**Finding the right biaxial strain in the (001) plane for the volume per atom of BaSrHfTiO6 (P4/nmm)**

For BaSrHfTiO6 (P4/nmm), we want a volume per atom of 13.651 Å³ (within 0.020 Å³) and ask which biaxial strain in the (001) plane gives it. Calculations with CHGNet 0.3.0 in the chgnet package were used to find out. Our choice was restricted to the settings we could actually run, which were -2.25, -1.5, -0.75 and 0 %.

At −1.5 %, the result is 13.402 Å³. Our current value is too low. From physics we expect that stretching a crystal usually gives it more volume. Following that, we chose −0.75 %, and it gave 13.525 Å³. A linear estimate based on the last two runs gives about +0.02 %. We ran 0 %, as close to that as possible, and obtained 13.662 Å³. This is close enough to 13.651 Å³, and we are done after three runs.